Finding the biaxial strain in the (11-20) plane at which Si3N4 (P31c) reaches a set density

For Si3N4 (P31c) I look for the biaxial strain in the (11-20) plane that brings the density to 3.145 g/cm³, give or take 0.005 g/cm³, using PET-MAD-S 1.6+D3(BJ) in UPET. The settings available to me are 0, +0.8, +1.6 and +2.4 %, and no others.

Run 1, at +0.8 %, gives 3.181 g/cm³. The value so far is too high. Since stretching a crystal usually lowers its density, I moved to +2.4 %, which gives 3.112 g/cm³. The linear estimate from the last two runs is about +1.63 %. Nearest setting available: +1.6 %. Result: 3.146 g/cm³. Close enough to 3.145 g/cm³. I stop the search after three runs.